Goal: a band gap of 6.445 eV, within 0.200 eV, among 11 crystals that contain aluminium. The band gap comes from PBE calculations in ABINIT, one candidate at a time. These calculations start from structures relaxed earlier with r2SCAN. The candidates and their known mean atomic masses are:

```
candidate           mean atomic mass (u)
ZnAl3GaCdO8 (R3m)                  32.60
Ti3Nb3Al2C4 (P3m1)                 43.69
AlNi (CsCl type)                   42.84
Ti3V3Al2C4 (P3m1)                  33.20
LaLuAl2O6 (I-42m)                  46.38
Mg3Zn3Al4N8 (C2)                   27.17
Al2O3 (R-3c)                       20.39
TiTaNbAl5 (P4/mmm)                 57.08
Ti2AlCu (P4/mmm)                   46.57
SrZrAl2O6 (I-42m)                  32.88
SrAl2SnO6 (I-42m)                  35.63
```

Earlier results for crystals that contain aluminium show that those with a higher mean atomic mass mostly have a smaller band gap. This guides the choice of the next candidate. The first candidate is SrZrAl2O6, and its band gap comes out as 2.868 eV. Below target. The next choice is Al2O3, with a lower mean atomic mass of 20.39 u, giving 6.317 eV. The target is met by Al2O3, with 6.317 eV, after two runs in all.